Search among crystals with the rock-salt structure for a wanted formation energy

The task was to find which of 13 crystals with the rock-salt structure had a formation energy of −1.22 eV/atom, within 0.08 eV/atom. The formation energy was calculated with RPBE in SIESTA for one candidate at a time. We started from the mean nearest-neighbour distance of the candidates, which earlier calculations had already provided, as given below.

```
candidate  mean nearest-neighbour distance (Å)
NiSi                                    2.3967
TiGe                                    2.6364
AlN                                     2.0418
VN                                      2.0762
VC                                      2.0929
TiC                                     2.1814
MgO                                     2.1606
ZrN                                     2.3121
InN                                     2.3864
NbN                                     2.2247
TiN                                     2.1383
InS                                     2.8973
SnSe                                    3.0908
```

Earlier results for crystals with the rock-salt structure showed that those with a larger mean nearest-neighbour distance mostly had a higher formation energy, and this guided the choice of candidates.

First, VN was calculated, giving a formation energy of −1.00 eV/atom. That was too high, so a crystal with a smaller mean nearest-neighbour distance came next: AlN, whose mean nearest-neighbour distance was 2.0418 Å. It gave −1.26 eV/atom. That result matched −1.22 eV/atom within the tolerance, so the search stopped after two runs.